This section describes a search for the biaxial strain in the (100) plane that brings the strain normal to the plane of Ti3NbO8 (P2/m) to 1.702 %, within 0.400 %. All runs use rVV10 in the unnamed plane-wave code. The set of admissible settings is restricted to -3, -1.5, +1.5 and +3 %.

Starting at −3 %, the value obtained is 3.586 %. With the value too high, the relation that a crystal that is stretched in a plane usually gets thinner across it determines the side on which to continue. The run at +1.5 % returns −1.901 %. From the last two points, a linear estimate puts the target at roughly −1.5 %. Using −1.5 %, the nearest available setting, the calculation gives 1.865 %. This is sufficiently close to 1.702 %, and the search concludes at this point.